The goal is a density of states near the Fermi level of 0.11 states/eV per atom, within 0.01 states/eV per atom. The candidates are 11 crystals that contain magnesium. We calculate them one after the other with AM05, using VASP. We did not relax the structures with the same method. The relaxation was done before, with PBEsol.

The table below lists the known mean atomic mass of each candidate.

| candidate | mean atomic mass (u) |
|---|---|
| Mg2CdSnO4 (P4/mmm) | 42.97 |
| Mg2CdSnSe4 (P4/mmm) | 74.45 |
| NaMgGa2Ge2 (P3m1) | 55.33 |
| MgCuAg (Imma) | 65.24 |
| LiMgGa2Ge2 (P3m1) | 52.66 |
| Mg2CuAuSi2 (F222) | 60.88 |
| MgZnGa2Ge2 (P3m1) | 62.40 |
| Mg2MnZnO4 (P4mm) | 29.12 |
| MgGeAsP (R3m) | 50.71 |
| MgGa2AgGe2 (P3m1) | 69.48 |
| Mg2CdSnS4 (P4/mmm) | 51.00 |

For crystals that contain magnesium, earlier results show that a higher mean atomic mass mostly goes with a higher density of states near the Fermi level. We use this to pick the next candidate.

For NaMgGa2Ge2, the first candidate, the density of states near the Fermi level is 0.27 states/eV per atom. The result is too high. Next comes a crystal with a lower mean atomic mass. We take Mg2CdSnO4 (42.97 u) and get 0.10 states/eV per atom. So this crystal is the one we wanted. We stop.